Our task is to find the biaxial strain in the (001) plane at which ZrTiO4 (I-4m2) has a volume per atom of 12.904 Å³, within 0.020 Å³. Calculations with rigid-ion Morse, run in LAMMPS, will answer it. Only the settings -1, 0, +1 and +2 % are open to calculation, and no values in between can be tried.

The first run, at +2 %, gives 13.198 Å³.
So far the value is too high. Physics gives a clear hint here: stretching a crystal usually gives it more volume. Following that hint, we move to +1 % and obtain 13.050 Å³.
Drawing a straight line through the last two results, we expect the target at roughly 0.0 %. We run at 0 %, the closest available setting, and obtain 12.915 Å³.
This is within the tolerance, and the search ends here after three runs.

To keep track of the procedure, the table below shows every run in turn, from the first to the last.

<table>
<tr><th>strain (%)</th><th>volume per atom (Å³)</th></tr>
<tr><td>2</td><td>13.198</td></tr>
<tr><td>1</td><td>13.050</td></tr>
<tr><td>0</td><td>12.915</td></tr>
</table>